The goal is an ionisation energy of 9.8 eV, within 0.1 eV, among 12 single layers. The candidates are calculated one by one with HSE06 in VASP 6.6.1. Before these calculations, all structures were relaxed with PBE. Below is the band gap of every candidate as obtained in earlier calculations.

| candidate | band gap (eV) |
|---|---|
| LiInCl4 | 4.9 |
| BiAs3Te4Se2 | 1.0 |
| B4PN3 | 3.8 |
| Zr2SeS3 | 1.6 |
| Mg2SnTeSe6 | 1.6 |
| GeSe2 | 1.5 |
| SiSeS | 4.0 |
| NiF2 | 6.1 |
| Sr3CaCd4Br16 | 4.4 |
| ZrTiPtS6 | 1.7 |
| SiAs | 2.4 |
| SrCdBr4 | 4.4 |

Earlier results for single layers show that those with a larger band gap mostly have a higher ionisation energy, and this guides which candidate to try next.

The first candidate is LiInCl4, and its ionisation energy comes out as 9.1 eV. Below target. A candidate with a larger band gap is taken: NiF2, band gap = 6.1 eV, giving 9.8 eV. With this result the search is complete, as this crystal is the one we set out to find.